This section finds the biaxial strain in its plane at which the mean nearest-neighbour distance of Nb2SeS3 (single layer) comes to 2.5002 Å, within 0.0020 Å, using calculations with LDA in VASP. Calculations are available only at 0, +1.2, +2.4 and +4.8 %.

Starting at 0 %, the result is 2.4648 Å. The value found up to this point is too low. Stretching a crystal usually moves its atoms apart, so the search moves to +1.2 %, where the result is 2.4728 Å. A straight line through the last two runs reaches the target at about +5.3 %. The nearest available setting is +4.8 %, which gives 2.5005 Å. The target is reached within the tolerance, and the search finishes here.